### Searching among crystals of space group P4/mmm that contain oxygen for a given density

Which of 12 crystals of space group P4/mmm that contain oxygen has a density of 6.972 g/cm³, within 0.080 g/cm³? To find out, the density is calculated with PBE in VASP for one candidate at a time. Each candidate's mean atomic mass is known beforehand and appears in the table below.

```json
[
  {"candidate": "ZnCdCu2O4", "mean atomic mass (u)": 46.11},
  {"candidate": "Ca2HfRuO6", "mean atomic mass (u)": 45.57},
  {"candidate": "ZrHfCd2O6", "mean atomic mass (u)": 59.05},
  {"candidate": "TiSnSO2", "mean atomic mass (u)": 46.13},
  {"candidate": "CaCrO2", "mean atomic mass (u)": 31.02},
  {"candidate": "HfAl2GeO6", "mean atomic mass (u)": 40.11},
  {"candidate": "Mg2HfTiO6", "mean atomic mass (u)": 37.10},
  {"candidate": "BaSnSeO2", "mean atomic mass (u)": 73.40},
  {"candidate": "BaMgCd2O4", "mean atomic mass (u)": 56.31},
  {"candidate": "KYNb2O6", "mean atomic mass (u)": 40.98},
  {"candidate": "BaRu2PbO6", "mean atomic mass (u)": 64.27},
  {"candidate": "PrTiSO2", "mean atomic mass (u)": 50.57}
]
```

Among crystals of space group P4/mmm that contain oxygen, a higher mean atomic mass has mostly gone together with a higher density in earlier results, and the search makes use of this. A first calculation, for CaCrO2, yields a density of 4.229 g/cm³. Below the target as it is, this result calls for a crystal with a higher mean atomic mass. The choice falls on ZrHfCd2O6, with 59.05 u, which gives 7.025 g/cm³. Thus ZrHfCd2O6 is the crystal sought, with a value of 7.025 g/cm³, found after two runs.